### Tuning the mean nearest-neighbour distance of Zn2Al3InO8 (Cm) by biaxial strain in the (010) plane

This brief looks for the biaxial strain in the (010) plane at which Zn2Al3InO8 (Cm) has a mean nearest-neighbour distance of 1.916 Å, to within 0.002 Å. The calculations use SevenNet-0 and are run with SevenNet. For reference, the available settings are -4.5, -3, -1.5 and 0 %, and no others.

A first run is made at 0 %. The result is 1.931 Å. So far the result is too high, and stretching a crystal usually moves its atoms apart. The search therefore continues with −3 %, and the value becomes 1.903 Å.

The last two points define a straight line that meets the target at about −1.6 %. At −1.5 %, the closest available setting, the value is 1.917 Å. The search is complete: −1.5 % gives 1.917 Å, within the tolerance.